A volume per atom of 14.068 Å³, within 0.020 Å³, is targeted for PtRu2W (Amm2) by varying the biaxial strain in the (001) plane. All runs were made in SIESTA with PBEsol. Runs can only be performed at the following settings: -3, -2, -1 and 0 %.

The first run, at 0 %, gives 14.346 Å³.

The value so far is too high. Since stretching a crystal usually gives it more volume, the next run uses −1 %, which gives 14.204 Å³.

A straight line through the last two runs reaches the target at about −2.0 %. The nearest available setting is −2 %, which gives 14.063 Å³.

The target of 14.068 Å³ is thus met within tolerance, and the search stops here.

Each of the runs discussed above is collected in the table that follows, ordered as they were run.

| strain (%) | volume per atom (Å³) |
|---|---|
| 0 | 14.346 |
| −1 | 14.204 |
| −2 | 14.063 |